# Finding the biaxial strain in the (11-20) plane that gives NbB2 (P6/mmm) the wanted minimum optical phonon frequency

This entry tracks the search for the biaxial strain in the (11-20) plane that brings the minimum optical phonon frequency of NbB2 (P6/mmm) to 412 cm⁻¹, within 2 cm⁻¹, using PBEsol calculations in Quantum ESPRESSO. The available runs cover -1, 0, +1 and +2 %, and nothing in between or beyond.

The search begins at 0 %, with a result of 434 cm⁻¹. Too high so far. To see which way the value moves, we add a run at -1 %, which gives 436 cm⁻¹. Wrong direction. A run on the other side, at +2 %, comes out at 388 cm⁻¹. With the target between the values at 0 % and +2 %, the next run goes to +1 % and comes out at 411 cm⁻¹. It is within the tolerance, so the search is done after four runs. For exactly 412 cm⁻¹, interpolation between the runs suggests about +0.96 %.